At which share of As replaced by Sb does the volume per atom of AlInAsP (Pm) reach 26.762 Å³, within 0.200 Å³? We answer this with calculations using PBEsol in VASP. Runs are available at 0, 25, 50, 75 and 100 % and at no other settings.

Starting at 25 %, the calculation returns 24.845 Å³. That is too low. With one run we cannot yet tell which way to go, so we try 50 % next and get 25.607 Å³. We moved in the right direction, just not far enough. At 100 % we get 27.130 Å³. The target lies between the results at 50 % and 100 %, so we try 75 %, which lies between them. It gives 26.371 Å³. This search does not succeed. The neighbouring settings 75 % and 100 % give results on either side of the target of 26.762 Å³, but both are outside the tolerance. The closer result belongs to 100 %, at 27.130 Å³. Joining the two results with a straight line, we would expect the target at about 88 %.